# A screen of crystals that contain silver by density

To find which of 10 crystals that contain silver reached a density of 5.8 g/cm³, within 0.3 g/cm³, candidates were calculated singly with PET-OMat-S in UPET. The table gives the mean atomic mass of each candidate, known in advance.

| candidate | mean atomic mass (u) |
|---|---|
| HfAg3 (Cu3Au type) | 126 |
| Ga4Ag2As2Se3S (C2) | 76 |
| NiCu4Ag (Cm) | 70 |
| Ba2AgSb (Heusler) | 126 |
| AlAgPtRu (P4_2/mmc) | 108 |
| NaCr2AgF8 (Immm) | 32 |
| MgAgN (half-Heusler) | 49 |
| Zn5AlAgSn (R3m) | 73 |
| AgHgPd2 (C2/m) | 130 |
| Cu3Ag3Sn2 (P2_1/m) | 94 |

Among crystals that contain silver, a higher mean atomic mass had mostly gone together with a higher density in earlier results. The search made use of this.

The calculation for Zn5AlAgSn, the first candidate, gave 6.6 g/cm³. Too high, and the search moved to a lower mean atomic mass, choosing NiCu4Ag (70 u), which gave 9.3 g/cm³. The result for NiCu4Ag moved away from the target, against the rule of thumb, so the mean atomic mass was not all that counted. The search went on. With the result too high, the next pick was NaCr2AgF8, whose mean atomic mass was lower at 32 u. It gave 3.7 g/cm³. Joining the last two results with a straight line suggested a mean atomic mass near 46 u. MgAgN, at 49 u, was the nearest remaining choice and gave 5.8 g/cm³. The search stopped at MgAgN, whose value of 5.8 g/cm³ met the target. It had taken four runs.